Reaching a target lattice parameter c in ThSe3 (P2_1/m) by varying the share of Se replaced by S

We want the share of Se replaced by S at which ThSe3 (P2_1/m) has a lattice parameter c of 9.464 Å. A deviation of up to 0.030 Å is acceptable. The calculations use rVV10 in the unnamed plane-wave code. Only the settings 0, 33.3, 50, 83.3 and 100 % are open to us.

First run: at 0 %, the result is 9.645 Å. The search starts at the edge of the range of settings. That first value is already too high. So every remaining candidate lies on one side. Next comes 50 %. The result is 9.471 Å. The target was 9.464 Å. This result lies within the tolerance, so we stop after two runs.